For AlGaCoPd (P4mm), we search for the pressure that gives a change in volume per atom of -1.218 %, within 0.200 %. Each run uses PET-OMat-S in UPET 0.3.1. We pick the answer from 2, 4, 6 and 8 GPa, because those are the only settings we can run.

We start at 6 GPa and get -3.683 %. Since the value is too low and one point gives no direction, we add a run at 8 GPa, which yields -4.745 %.

A straight line through the last two runs reaches the target at about 1.4 GPa. The nearest available setting is 2 GPa, which gives -1.302 %. The result falls within the tolerance, and we stop after three runs.